Determination of the biaxial strain in the (110) plane at which InAs (zinc blende) reaches a specified volume per atom

The following runs, performed with SevenNet-l3i5 in SevenNet, seek the biaxial strain in the (110) plane that brings the volume per atom of InAs (zinc blende) to 30.6 Å³, with a tolerance of 0.1 Å³. Calculations are available only at the following settings: 0, +0.75, +1.5 and +2.25 %.

The initial setting is 0 %, and the corresponding result is 29.7 Å³. So far the result is too low. It is known that stretching a crystal usually gives it more volume. The search therefore moves to +0.75 %, which yields 29.9 Å³. The direction of the last step was correct, but its size was too small. Continuing in the same direction, the run at +1.5 % gives 30.2 Å³. Linear estimation from the two latest results suggests a setting of about +2.50 %. The nearest one available, +2.25 %, returns 30.5 Å³. This value meets the target of 30.6 Å³ within the tolerance, which concludes the search.